## Finding the pressure at which B2TeS2 (I4_1md) reaches a target refractive index

For B2TeS2 (I4_1md), a refractive index of 2.972 is wanted, within 0.007. The pressure that gives it is found from PBE calculations in VASP. Available settings: 0, 1.5, 3 and 4.5 GPa. No other settings can be run.

A first run at 1.5 GPa gives 2.914. This is too low. From one run, the direction is not known. So a second run is made at 4.5 GPa. It gives 2.985. The target lies between the results at 1.5 GPa and 4.5 GPa. So 3 GPa is tried next, between them. It gives 2.950. Between 3 GPa and 4.5 GPa, no further settings are available. The target of 2.972 falls between their results, but neither is within the tolerance. The closer value, 2.985, is given by 4.5 GPa. By a straight line between the two results, the target would be reached at about 3.9 GPa.